The goal is a volume per atom of 12.4 Å³ for Si3Ge3N8 (P-6), give or take 0.1 Å³. The question is what share of Si replaced by Sn gets there. We use PBEsol calculations in the unnamed plane-wave code to find out. Runs were possible at a fixed set of settings only. These were 0, 33.3, 66.7 and 100 %.

The first run is at 66.7 %. It gives 13.2 Å³. The result is above the target. We need a second point to learn the direction. At 33.3 %, we get 12.4 Å³. That meets the target of 12.4 Å³, so the search is over.